Target: a Fermi velocity of 12.778 ×10⁵ m/s within 0.010 ×10⁵ m/s for AlCu2Au (Heusler). Variable: pressure. Calculations: PBE, SIESTA. Restriction: the setting is limited to 0, 2.5, 5 and 7.5 GPa.

Run 1 (0 GPa): 12.592 ×10⁵ m/s. The starting setting was at one end of the range, and it fell short. Hence only settings on the opposite side are left, and 5 GPa is tried next, giving 12.732 ×10⁵ m/s. Estimate (straight line, last two runs): 6.6 GPa. Available setting closest to it: 7.5 GPa, with 12.783 ×10⁵ m/s. The target is 12.778 ×10⁵ m/s, and this result is within the tolerance. Total: three runs.